Screening crystals of space group C2/m for a specified effective hole mass

Which of 13 crystals of space group C2/m has an effective hole mass of 0.68 mₑ, to within 0.05 mₑ? To answer this, the effective hole mass is calculated with rVV10 in the unnamed code for one candidate at a time. Earlier calculations provide the minimum direct gap for every candidate, as given in the following table.

| candidate | minimum direct gap (eV) |
|---|---|
| ZrPtS4 | 0.688 |
| Nb2Sn3S10 | 0.511 |
| GeSnBi4Te8 | 0.403 |
| BiSbS3 | 0.621 |
| B2PN | 1.246 |
| InSbS | 0.819 |
| HfPtS4 | 0.767 |
| AlB3N4 | 2.757 |
| WMoTe3S | 0.957 |
| GeSnSb4S8 | 0.388 |
| BiI | 0.423 |
| Al2Se5 | 1.397 |
| H4C9N2O | 1.469 |

For crystals of space group C2/m, earlier results suggest that a larger minimum direct gap usually accompanies a larger effective hole mass, and the candidates are chosen with this in mind. For GeSnBi4Te8, the first candidate, the calculation yields 0.10 mₑ. This result is too low, so a crystal with a larger minimum direct gap is taken next: B2PN, with a minimum direct gap of 1.246 eV. It gives 0.60 mₑ. On a linear estimate, the target should be met at a minimum direct gap near 1.381 eV. Al2Se5, with a minimum direct gap of 1.397 eV, is the nearest of the remaining crystals and gives 0.82 mₑ. The search concluded without a result after three runs. Taken together with the guiding criterion, the computed values indicate a minimum direct gap between 1.246 eV and 1.397 eV for the sought crystal, but no untried candidate lies within that range. Of the crystals studied, B2PN came nearest, with 0.60 mₑ.